Among 12 crystals that contain niobium, we look for one whose shear modulus is 154.1 GPa, to within 4.0 GPa. Each candidate is calculated separately with PET-OMat-S, using UPET.

The following table gives the formation energy for each candidate, as obtained in earlier calculations.

| candidate | formation energy (eV/atom) |
|---|---|
| NbSnH4 (R-3m) | 0.154 |
| NbMo3Si3Ge (Pm) | -0.243 |
| HfTiNb2Si4 (Pm) | -0.696 |
| NbSnPbC (P3m1) | 0.660 |
| TaNbMo2P4 (Imm2) | -0.793 |
| ZrNbCN (P3m1) | -1.053 |
| TaNbMo3 (R3m) | -0.128 |
| TaNbP2 (Fmm2) | -0.956 |
| NbReW2 (P4mm) | -0.084 |
| TaNb2P3 (Amm2) | -0.969 |
| TiTaNbN3 (P-62m) | -1.294 |
| Zr2NbGe6 (C222) | -0.478 |

The choice is guided by what earlier results show for crystals that contain niobium. Within this group, a higher formation energy mostly comes with a lower shear modulus.

1. The first candidate is TaNbP2, and its shear modulus comes out as 123.0 GPa.
2. We are below the target, and a crystal with a lower formation energy comes next: TiTaNbN3, at -1.294 eV/atom. Its result is 156.4 GPa.

With this, the target of 154.1 GPa is met, and the search among the crystals ends.